This search goes through 8 crystals of space group P4_32_12 to find a formation energy of -0.245 eV/atom within 0.060 eV/atom. The calculations use PBEsol in VASP 6.6.1, one candidate at a time.

The table below gives the mean nearest-neighbour distance of each candidate. All values come from earlier calculations.

\begin{tabular}{lr}
\hline
candidate & mean nearest-neighbour distance (Å) \\
\hline
HgP2 & 2.282 \\
Cu2S & 2.264 \\
CdP2 & 2.289 \\
TeO2 & 1.918 \\
ZnP2 & 2.226 \\
GeO2 & 1.753 \\
Ba3Sn2 & 3.281 \\
SiO2 & 1.620 \\
\hline
\end{tabular}

The choice of candidates is guided by earlier results for crystals of space group P4_32_12. In these, the formation energy is mostly higher when the mean nearest-neighbour distance is larger. For Cu2S, the first candidate, the formation energy is -0.162 eV/atom. Too high a result calls for a smaller mean nearest-neighbour distance. The candidate ZnP2, at 2.226 Å, gives -0.241 eV/atom. This crystal is the one that was sought. Its value matches the target of -0.245 eV/atom within the tolerance.